The task is to find the share of Se replaced by S at which Sc2Sb2Te3Se3 (single layer) has a mean nearest-neighbour distance of 2.7388 Å, within 0.0040 Å. I use PET-OMat-S in UPET for the calculations. Keep in mind that the calculations cover just 0, 33.3, 66.7, 83.3 and 100 %. Values in between were not computed.

I start at 83.3 % and get 2.7024 Å. I am below the target and do not yet know in which direction to go. At 100 % I get 2.6984 Å. Wrong direction. I therefore try 66.7 % on the opposite side, which gives 2.7064 Å. The last step went the right way but not far enough, so I go further, to 0 %. This gives 2.7849 Å. By a straight line through the two most recent points, the target lies at about 39 %. At 33.3 %, the closest setting I can use, I get 2.7380 Å. The result lies within the tolerance, so I am done after five runs.